To find a crystal among 9 crystals of space group P3m1 whose elastic constant C13 is 225.21 GPa, within 6.00 GPa, we run PET-OMat-S calculations in UPET 0.3.1 for one candidate at a time.

The table below lists the mean nearest-neighbour distance of each candidate, taken from earlier calculations.

\begin{tabular}{lr}
\hline
candidate & mean nearest-neighbour distance (Å) \\
\hline
FeNiPt2 & 2.56 \\
NiAuSnSb & 2.66 \\
WMoC & 2.12 \\
ScInPN & 2.28 \\
RuW3N4 & 2.01 \\
Cd6TeSe4S & 2.67 \\
CoCu2AuSn4 & 2.61 \\
TiTa2AlCo8 & 2.46 \\
Hf8Al2C3N3 & 2.36 \\
\hline
\end{tabular}

Earlier results help here. Among crystals of space group P3m1, those whose mean nearest-neighbour distance is larger mostly have an elastic constant C13 that is lower, and this guides the choice.

1. The search opens with Hf8Al2C3N3, whose elastic constant C13 is 101.65 GPa.
2. Being below the target, this points to a smaller mean nearest-neighbour distance, so we try WMoC at 2.12 Å. It yields 198.58 GPa.
3. From a linear estimate based on the last two candidates, a mean nearest-neighbour distance of about 2.05 Å should meet the target. The nearest remaining crystal is RuW3N4, with 2.01 Å, and its result is 221.78 GPa.

This is the crystal we wanted, and the search ended after three runs.